### Finding the biaxial strain in the (001) plane that gives InP (zinc blende) a target band gap

The aim is to find the biaxial strain in the (001) plane at which InP (zinc blende) has a band gap of 0.989 eV, to within 0.007 eV. Calculations use HSE06 in PySCF 2.15.1. The geometries used here come from a prior PBE relaxation. Only the settings -0.5, 0, +0.5 and +1 % can be used.

The search begins at 0 %, which gives 1.048 eV. The value is too high, and the direction is not yet known. A run at −0.5 % gives 1.060 eV. The step increased the distance to the target. A run at +1 %, in the other direction, gives 0.919 eV.

Between 0 % and +1 % the result crosses the target. At +0.5 % it is 0.984 eV. This meets the target. At +0.5 % the value is 0.984 eV. The search took four runs. For exactly 0.989 eV, interpolation between runs gives a setting of about +0.461 %.